# Finding the pressure at which SnSe2 (CdI2 type) reaches a target minimum optical phonon frequency

Target: a minimum optical phonon frequency of 138.90 cm⁻¹ (tolerance 2.00 cm⁻¹) for SnSe2 (CdI2 type), to be reached by adjusting the pressure. Method PET-OMat-S+D3(BJ), code UPET. Runs are possible at 0, 2, 4, 6 and 8 GPa only.

Run 1, at 0 GPa: 118.54 cm⁻¹. The value from the first run, taken at a range limit, is under the target. The search continues on the one open side with 4 GPa, which gives 149.28 cm⁻¹. A straight line through the last two runs reaches the target at about 2.6 GPa. The nearest available setting is 2 GPa, which gives 138.81 cm⁻¹. That meets the target of 138.90 cm⁻¹. Search complete.